### Finding the biaxial strain in the (001) plane that gives Cr3Rh (Pm-3n) a chosen density

At what biaxial strain in the (001) plane does the density of Cr3Rh (Pm-3n) reach 8.89 g/cm³, within 0.01 g/cm³? Calculations with HISS in the unnamed code answer this. Only -1, -0.5, 0, +0.5 and +1 % are open to calculation.

The first run, at −1 %, gives 9.17 g/cm³. The result is too high, and stretching a crystal usually lowers its density. So −0.5 % is the next setting. It yields 9.10 g/cm³. By a linear estimate, the target lies at about +1.00 %. The closest available setting is +1 %, and it gives 8.89 g/cm³. This is within the tolerance. The search ends.